Dependence of the volume per atom of NiPdSiGe (Pm) on pressure

The target is a volume per atom of 13.94 Å³ for NiPdSiGe (Pm), within 0.04 Å³. The corresponding pressure is located by a sequence of MACE-MPA-0 calculations in MACE. Only the settings 0, 3, 6 and 9 GPa are accessible to the calculations.

The search begins at 9 GPa, where the value is 13.46 Å³.
The current value is too low. It is known that pressure lowers the volume per atom. The search therefore moves to 6 GPa, which yields 13.67 Å³.
Linear estimation from the last two results places the target near 2.1 GPa. The closest setting available is 3 GPa, where the value is 13.92 Å³.
The result is within the tolerance, so the search is complete after three runs.